### Strain along [010] under uniaxial stress as a handle on the band gap of AlGa5N6 (Cm)

Here's the question: at which strain along [010] under uniaxial stress does the band gap of AlGa5N6 (Cm) reach 2.115 eV, to within 0.006 eV? We answer it with LDA calculations in GPAW 26.7.0. One thing to keep in mind is that the structures were relaxed beforehand with a different method, PBE. Before guessing, remember that the setting can only be -3.6, -2.4, -1.2 and 0 %, because those are the runs we are able to do.

At 0 %, the first calculation comes out at 2.181 eV. Look at where we started: an end of the range, and the value was already too high. Only one direction is left, so we go to -1.2 %, which gives 2.153 eV. A linear estimate from the last two runs points to about -2.8 %. Taking the nearest available setting, -2.4 %, we get 2.114 eV. Here the result is inside the tolerance, and the search is done after three runs.